At which biaxial strain in the (100) plane does the maximum atomic spin moment of Cr2AlAs (P2_1) reach 1.50 μB, within 0.06 μB? We answer this with PBEsol calculations in GPAW. The settings available for the runs are -3, -1.5, 0, +1.5 and +3 %, and no others.

Run one is at 0 %. It gives 1.12 μB. That is too low. One run does not show which way to go, so a second run follows at −3 %. It gives 0.23 μB. Following a straight line through the two latest results, the target should lie near +1.3 %. The run at +1.5 %, the nearest setting, gives 1.32 μB. The last step went the right way but not far enough, so we go further, to +3 %. It gives 1.50 μB. The result matches the target within the tolerance, so we stop here.

The table below lists all runs described above, in the order in which they were made.

```json
[
  {"strain (%)": 0, "max. spin moment of an atom (μB)": 1.12},
  {"strain (%)": -3, "max. spin moment of an atom (μB)": 0.23},
  {"strain (%)": 1.5, "max. spin moment of an atom (μB)": 1.32},
  {"strain (%)": 3, "max. spin moment of an atom (μB)": 1.50}
]
```